# Biaxial strain in the (100) plane as a handle on the minimum direct gap of ScAl3N4 (Cm)

At which biaxial strain in the (100) plane does the minimum direct gap of ScAl3N4 (Cm) reach 3.76 eV, to within 0.03 eV? We answer this with PBE calculations in VASP 6.6.1. Only the settings -1, 0, +1 and +2 % are available for runs.

At 0 %, the first result is 3.67 eV. Too low so far, and with one point the direction is unknown. The run at −1 % gives 3.78 eV. That is within the tolerance, which ends the search after two runs. An interpolation between the runs puts the exact value of 3.76 eV at about −0.82 %.